This protocol describes a search for the biaxial strain in the (001) plane at which the minimum direct gap of SnPb3Te4 (P4/mmm) equals 0.257 eV within 0.010 eV. All runs use PBE in GPAW 26.7.0. For this question, only the settings -2.4, -1.2, 0, +1.2 and +2.4 % are open to us in the runs.

We begin with +1.2 %, which yields 0.454 eV. That is too high. With one run we cannot tell which way to go, so a second run is made at -1.2 %. It gives 0.350 eV. The last two runs, joined by a straight line, point to roughly -3.3 %. At -2.4 %, the nearest setting available, the result is 0.251 eV. Since this value is within the tolerance, we stop here, after three runs.